### Screening films that contain oxygen by electron affinity

Of 15 films that contain oxygen, we looked for one with an electron affinity of 5.24 eV to within 0.10 eV, calculating the electron affinity with LDA in CP2K for one candidate at a time. The geometries used here came from an earlier relaxation with r2SCAN. Earlier calculations had given the band gap for every candidate, as listed below.

| candidate | crystal structure | film | band gap (eV) |
|---|---|---|---|
| Ti2N2O(010) | Cc | 7.7 Å | 1.6 |
| Al2Ga2GeO8(001) | C2/m | 22.9 Å | 1.4 |
| LaVO4(110) | I4_1/amd | 7.9 Å | 2.8 |
| NaSbO3(11-20) | R-3 | 8.0 Å | 1.8 |
| LaCuSO(100) | P4/nmm | 7.9 Å | 1.7 |
| Al2O3(100) | C2/m | 22.9 Å | 4.4 |
| ZnSnO3(0001) | R-3 | 18.7 Å | 1.6 |
| ScGaO3(001) | Pnma | 7.5 Å | 2.8 |
| CaTiO3(001) | Pnma | 5.3 Å | 2.9 |
| La2ZnNiO6(11-20) | R-3 | 5.5 Å | 0.2 |
| BSbO4(110) | I4_1/amd | 6.7 Å | 1.4 |
| TiO2(001) | C2/m | 6.3 Å | 2.4 |
| NaIO4(001) | I4_1/a | 8.5 Å | 2.5 |
| ZrO2(110) | I4_1/amd | 7.1 Å | 3.1 |
| AlInO3(11-20) | R3m | 11.4 Å | 1.5 |

We relied on a trend seen earlier for films that contain oxygen, where those with a larger band gap mostly had a smaller electron affinity. We started with CaTiO3(001), which gave 3.39 eV. Since the result was too low, we chose AlInO3(11-20), with a smaller band gap of 1.5 eV. It gave 5.19 eV. This crystal was the one sought, which ended the search.